### Finding the share of In replaced by Al that gives In2PO5 (P-1) the wanted longitudinal speed of sound

At what share of In replaced by Al does In2PO5 (P-1) reach a longitudinal speed of sound of 7.4 km/s, within 0.1 km/s? To find out, I run calculations with SevenNet-l3i5+D3(BJ) in SevenNet. The calculations can be set up at 25, 50, 75 and 100 %, and at no other settings.

First run: at 75 %, the value is 6.9 km/s.

That is too low. With one run it is not yet clear which way to go, so a second run is made at 100 %. It gives 7.4 km/s. The result is within the tolerance, so no further runs are needed. The search took two runs in total.